Calculations with PBEsol, performed with GPAW 26.7.0, are used to establish at which biaxial strain in the (0001) plane the band gap of HfSiC2 (R3m) comes to 1.211 eV within 0.005 eV. The settings open to calculation are restricted to -2, -1, 0, +1 and +2 %.

The first run, at 0 %, gives 1.172 eV. The result lies below the target, and one run does not indicate the direction of change. A second run is therefore made at +1 %, giving 1.200 eV.

The last step went in the right direction but not far enough, so the next run is made at +2 %. It gives 1.227 eV. The search ends without a setting that satisfies the tolerance. The target of 1.211 eV is enclosed by the results for +1 % and +2 %, two neighbouring settings, and the smaller deviation is found at +1 %, where the value is 1.200 eV. Linear interpolation places the target at about +1.4 %.